From a set of 12 crystals that contain strontium, a crystal with an effective hole mass of 0.817 mₑ, allowing a deviation of 0.040 mₑ, is to be found. Each candidate is calculated individually in FLEUR at the WC level. The crystal structures used here had been relaxed beforehand with r2SCAN.

Values of minimum direct gap from earlier calculations are given for each candidate in the following table.

```
candidate          minimum direct gap (eV)
Sr2AlSbO6 (Fm-3m)                      2.3
Sr2CaTe3 (P-3m1)                       2.4
SrAgSCl (P4/nmm)                       1.1
SrZr2PbO6 (Amm2)                       3.6
Sr2YSbO6 (Fm-3m)                       3.7
Sr2GaSbO6 (Fm-3m)                      1.1
Sr2AuP (Heusler)                       0.9
SrCaTe2 (P4/mmm)                       1.6
Sr2HfGeO6 (Fm-3m)                      4.5
Sr2CaO3 (P-3m1)                        3.4
Sr2CaSe3 (P-3m1)                       2.7
SrCaS2 (P4/mmm)                        2.3
```

In earlier results for crystals that contain strontium, the effective hole mass is mostly larger when the minimum direct gap is larger. The selection of candidates is based on this.

The search starts with Sr2YSbO6, which gives 1.273 mₑ. The last result exceeds the target. A candidate with a smaller minimum direct gap is therefore calculated: Sr2CaTe3 (2.4 eV), which yields 0.331 mₑ. From the last two results, a linear estimate points to a minimum direct gap of roughly 3.1 eV. Among those left, Sr2CaO3 is closest with 3.4 eV. It returns 0.800 mₑ. The search ends here, since this crystal reaches the target of 0.817 mₑ within the tolerance after three runs.